For Si9Ge5 (R3m), the strain along [0001] under uniaxial stress is sought at which the minimum direct gap equals 0.910 eV within 0.003 eV. All runs use LDA in SIESTA. Calculations are available only at the following settings: -1.5, -0.75, 0, +0.75 and +1.5 %.

The search begins at -0.75 %, with a result of 0.859 eV.
The result falls short of the target. To find the direction, a second run follows at +0.75 % and yields 0.901 eV.
The last step went the right way but not far enough, so the next run goes further, to +1.5 %. It gives 0.908 eV.
With that, the result lies within the tolerance, and the search stops after three runs.

In the table that follows, each run is given in the order it was carried out.

| strain (%) | minimum direct gap (eV) |
|---|---|
| -0.75 | 0.859 |
| 0.75 | 0.901 |
| 1.5 | 0.908 |